# Matching a target formation energy within a set of crystals of space group R-3m

Which of 11 crystals of space group R-3m has a formation energy of -1.059 eV/atom, within 0.040 eV/atom? Candidates are calculated one after another with BEEF-vdW, run in VASP. Earlier calculations give the following values of volume per atom for the candidates.

\begin{tabular}{lr}
\hline
candidate & volume per atom (Å³) \\
\hline
ScAuSe2 & 27.22 \\
MgZn3C4N8 & 11.19 \\
ScAuTe2 & 33.97 \\
ZnCN2 & 11.18 \\
MgSn3C4N8 & 15.40 \\
ScAuO2 & 14.40 \\
ScInTe2 & 32.35 \\
ZnCdC2N4 & 12.57 \\
Zr2AlB6 & 9.81 \\
Al4CoIr2 & 14.65 \\
CdCN2 & 13.99 \\
\hline
\end{tabular}

Previous results for crystals of space group R-3m indicate that a larger volume per atom mostly comes with a lower formation energy. Candidates were chosen with this in mind.

1. A first calculation, for Zr2AlB6, gives -0.636 eV/atom.
2. The result is too high, so a crystal with a larger volume per atom is taken next: MgSn3C4N8, with 15.40 Å³. It gives -0.044 eV/atom.
3. For MgSn3C4N8, the result went the wrong way, contrary to expectation from the volume per atom. Other factors evidently play a part. The search is continued. To bring the result down, ScAuSe2 is calculated next, with a larger volume per atom of 27.22 Å³. It gives -1.045 eV/atom.

The crystal sought has been found.